# Screening of crystals that contain aluminium for a chosen minimum direct gap

Among 13 crystals that contain aluminium, we search for one with a minimum direct gap of 0.893 eV within 0.200 eV. Candidates are computed one by one using PBE in Quantum ESPRESSO 7.5.

The table below lists the volume per atom of each candidate, known from earlier calculations.

<table>
<tr><th>candidate</th><th>structure</th><th>volume per atom (Å³)</th></tr>
<tr><td>LaAl2BiO6</td><td>Imm2</td><td>11.12</td></tr>
<tr><td>Al4Ga4P7N</td><td>Cm</td><td>19.52</td></tr>
<tr><td>Al4GaP5</td><td>I-4m2</td><td>20.85</td></tr>
<tr><td>AlB2N3</td><td>I-4m2</td><td>7.39</td></tr>
<tr><td>Al2O3</td><td>Ia-3</td><td>9.08</td></tr>
<tr><td>TaAlO4</td><td>Cmc2_1</td><td>12.25</td></tr>
<tr><td>Al4SbP3</td><td>Amm2</td><td>22.95</td></tr>
<tr><td>AlGa2P3</td><td>I-4m2</td><td>20.85</td></tr>
<tr><td>AlIn2BN4</td><td>Cm</td><td>11.87</td></tr>
<tr><td>AlBP2</td><td>P-4m2</td><td>16.03</td></tr>
<tr><td>ScAlO3</td><td>R3m</td><td>10.63</td></tr>
<tr><td>BaHfAl2O6</td><td>Imm2</td><td>11.28</td></tr>
<tr><td>YAlO3</td><td>P3m1</td><td>12.61</td></tr>
</table>

Earlier results for crystals that contain aluminium indicate that those with a larger volume per atom mostly have a smaller minimum direct gap, which is used to guide the search.

The first candidate, Al4Ga4P7N, gives a minimum direct gap of 0.284 eV.

Next is AlBP2, whose volume per atom of 16.03 Å³ is smaller. Its result is 0.769 eV.

This identifies the crystal sought, which concludes the search.